# The formation energy of crystals that contain magnesium and the search for a target value

Among 13 crystals that contain magnesium, the aim was to find one with a formation energy of -2.1726 eV/atom, within 0.0900 eV/atom. Each candidate was calculated separately with PBE in GPAW.

Before the search, the mean nearest-neighbour distance of each candidate was collected from earlier calculations:

```
candidate,structure,mean nearest-neighbour distance (Å)
MgHg4Te4Se,I-4,2.78
CaMgZnO3,P3m1,2.03
MgAg4Ge,P-6m2,2.74
CaMgCdS3,P-62m,2.58
MgSnTeSe,P4/mmm,2.99
MgCoF4,Cmmm,2.03
BaMgCdTeO6,F-43m,2.13
Mg3ZnSe4,Cmmm,2.71
MgZn3Sn2Se3S3,P31m,2.50
MgSi2SnO7,C2,1.72
MgSiP2,Pna2_1,2.33
LaMg2TaO6,C2/m,2.03
MgAu2SnS4,I-4,2.48
```

The choice was guided by earlier results for crystals that contain magnesium, in which a larger mean nearest-neighbour distance was mostly found together with a higher formation energy.

1. The first candidate was MgSnTeSe, with a calculated formation energy of -0.6053 eV/atom.
2. Since the result was above the target, I moved to a smaller mean nearest-neighbour distance and took MgSiP2 (2.33 Å). This gave -0.4456 eV/atom.
3. With MgSiP2, the value moved away from the target instead of toward it. This showed that the mean nearest-neighbour distance alone did not decide the result, and the search was continued. Since the result was above the target, I moved to a smaller mean nearest-neighbour distance and took MgSi2SnO7 (1.72 Å). This gave -2.4133 eV/atom.
4. This was too low, so a crystal with a larger mean nearest-neighbour distance was chosen next: CaMgZnO3, whose mean nearest-neighbour distance was 2.03 Å. It gave -2.1880 eV/atom.

Since this was close enough to -2.1726 eV/atom, this crystal was the one looked for and the search ended after four runs.